Finding the isotropic strain at which Cu3N (Pm-3m) has the desired band gap

This search concerns Cu3N (Pm-3m): which isotropic strain brings its band gap to 0.28 eV, within 0.01 eV? Each run is a calculation with PBE in the unnamed plane-wave code. Only the settings 0, +0.6, +1.2, +1.8, +2.4 and +3 % are available for runs.

Starting at 0 %, the result is 0.22 eV.

Since the first run was made at an extreme setting and returned a value that was too low, the search can continue in one direction only. The next run used +1.8 % and gave 0.39 eV.

The last two runs, joined by a straight line, point to about +0.64 %. At +0.6 %, the nearest setting available, the result is 0.28 eV.

The result lies within the tolerance of the target value, so the search is complete after three runs.

All runs described above are listed below in the order in which they were made.

| strain (%) | band gap (eV) |
|---|---|
| 0 | 0.22 |
| 1.8 | 0.39 |
| 0.6 | 0.28 |